Using r2SCAN in GPAW, we will calculate the effective hole mass of 12 crystals that contain lead one by one until we find one at 2.018 mₑ, allowing a deviation of 0.070 mₑ. Here is the band gap of every candidate, taken from earlier calculations:

| candidate | structure | band gap (eV) |
|---|---|---|
| TlPbI2Br | Pmmm | 1.2 |
| WPb2O5 | C2/m | 3.3 |
| Na2SrPbS4 | I-42m | 2.1 |
| Ta2Pb3O8 | C2 | 3.4 |
| Pb7Te3Se3S | Cm | 0.8 |
| MgWPb2O6 | Fm-3m | 2.8 |
| CsPbBr2Cl | P4/mmm | 2.0 |
| HgPb5S6 | P-6m2 | 0.5 |
| MgCdGePbO6 | R3 | 1.0 |
| CdPbS2 | P-4m2 | 1.4 |
| Pb2SbBr | P3m1 | 0.5 |
| Si3Ge5SnPb | P1 | 0.5 |

Earlier results for crystals that contain lead show that those with a larger band gap mostly have a larger effective hole mass. We can use this to guide the choice.

1. We begin with TlPbI2Br. Its calculated effective hole mass is 0.369 mₑ.
2. This is too low, so a crystal with a larger band gap is taken next: WPb2O5, with 3.3 eV. It gives 2.002 mₑ.

Here we have found the crystal we wanted, after two runs.